## Which of the crystals of space group C2 has the wanted minimum direct gap

Question: which of these 11 crystals of space group C2 reaches a minimum direct gap of 2.501 eV, within 0.100 eV? I answer it by calculating candidates one by one with PBEsol in Quantum ESPRESSO 7.5.

Earlier calculations give the volume per atom of each candidate, as listed below.

```
candidate    volume per atom (Å³)
ScInSi2O7                   11.73
Ti2SiO6                     17.59
Li6HS2Br                    17.07
ScGaSi2O7                   10.85
Si4Sn                       22.43
HfWO5                       12.09
ScAlSi2O7                   10.46
ZnHgSnSe2S2                 25.19
Ga5As3N2                    17.26
Tl3Cu5O4                    17.36
CdHgSnSe2S2                 26.94
```

Earlier results for crystals of space group C2 show that those with a larger volume per atom mostly have a smaller minimum direct gap. I use this to choose the next candidate. My first choice is ScAlSi2O7, which gives 4.730 eV. The value is too high, so the next candidate is Tl3Cu5O4, with a larger volume per atom of 17.36 Å³. It yields 0.880 eV. Since that falls short, I pick HfWO5, with the smaller volume per atom of 12.09 Å³. Its result is 2.548 eV. That matches the target of 2.501 eV within the tolerance, so I stop here.